# Tuning the lattice parameter a of Rb3CrBr6 (I4/mmm) through the pressure

I ask at which pressure the lattice parameter a of Rb3CrBr6 (I4/mmm) reaches 7.3986 Å, within 0.0400 Å, and answer this with PBEsol calculations in GPAW. Calculations were feasible at 0, 2, 4 and 8 GPa and at no other setting.

A first calculation at 0 GPa results in 8.1610 Å. At this point my result was too high. It is known that pressure usually shortens the lattice parameters, so the next setting I chose was 4 GPa, and it yielded 7.6346 Å. Since the previous step went the right way but not far enough, the next run is at 8 GPa. The result is 7.3766 Å. This is close enough to 7.3986 Å to meet the tolerance, and I stopped there. Between the runs, interpolation gives about 7.66 GPa as the setting for exactly 7.3986 Å.